# Screening lead-doped crystals for a target substitution energy

To find which of 9 lead-doped crystals came to a substitution energy of 0.912 eV, within 0.100 eV, candidates were calculated singly in VASP with PBEsol.

Earlier calculations had given the change in volume per atom for each candidate, listed in the table below.

```
candidate   crystal structure                                                              defect  change in volume (%)
Ga3InN4                  P3m1                                          Pb-doped, cell of 32 atoms                  3.48
Cs3Sb2Cl9                P321                                          Pb-doped, cell of 28 atoms                  0.18
Sr2ZrSnO6                I4/m                                          Pb-doped, cell of 30 atoms                  0.24
LaBiO3                    R3c                                          Pb-doped, cell of 30 atoms                 −0.29
GaSbP6                    R3m  Pb-doped, +2% biaxial strain in the (0001) plane, cell of 32 atoms                  3.17
CuInS2                  I-42d                                          Pb-doped, cell of 32 atoms                  5.19
Li2CdSiGe2                R3m                                          Pb-doped, cell of 24 atoms                  5.53
Ag3SbS3                   R3c                                          Pb-doped, cell of 28 atoms                 −0.60
GaIn2Sb3                 P3m1                                          Pb-doped, cell of 24 atoms                  1.72
```

The choice of candidates followed earlier results for lead-doped crystals, in which a larger change in volume per atom mostly came with a higher substitution energy.

Pb-doped Ag3SbS3 was calculated first. Its substitution energy was 0.045 eV.

To raise the value, Pb-doped Cs3Sb2Cl9 was calculated next, its change in volume per atom being 0.18 % and thus larger. The result was 0.282 eV.

Taking a linear estimate through the two latest results, the target corresponded to a change in volume per atom of about 2.25 %. Pb-doped GaIn2Sb3 came nearest with 1.72 % and gave 0.870 eV.

As this crystal met the target of 0.912 eV, it was taken as the result of the search.